## Selecting from crystals of space group I-4 by Debye temperature

The task is to find, among 15 crystals of space group I-4, a crystal whose Debye temperature is 557.64 K, within 30.00 K. Each candidate is calculated in turn with SevenNet-l3i5 as implemented in SevenNet. For each candidate, the mean nearest-neighbour distance from earlier calculations is given in the table below.

```
candidate   mean nearest-neighbour distance (Å)
AlAg2BSe4                                2.2832
Ga4SbAsP2                                2.4417
ZnHg4Te4Se                               2.7126
ZrHfSiGeO8                               1.8010
HfGe2SnO8                                1.8512
ZnCu2GeSe4                               2.4299
MgCdPb2N4                                2.1622
Si4GeC5                                  1.9070
Zr2SiGeO8                                1.8032
Si4SnC5                                  1.9262
ZnGaInTe4                                2.7070
Si4PbC5                                  1.9299
AlGaCdTe4                                2.6933
ZnIn2S4                                  2.4113
AlTlCdTe4                                2.7362
```

For crystals of space group I-4, earlier results indicate that the Debye temperature is mostly lower when the mean nearest-neighbour distance is larger. The search makes use of this.

The search begins with HfGe2SnO8. Its Debye temperature is 447.34 K.

The result lies below the target. Moving to a smaller mean nearest-neighbour distance, we calculate ZrHfSiGeO8 (mean nearest-neighbour distance 1.8010 Å) and find 550.74 K.

This value agrees with the target of 557.64 K within the tolerance, so this crystal is the one looked for.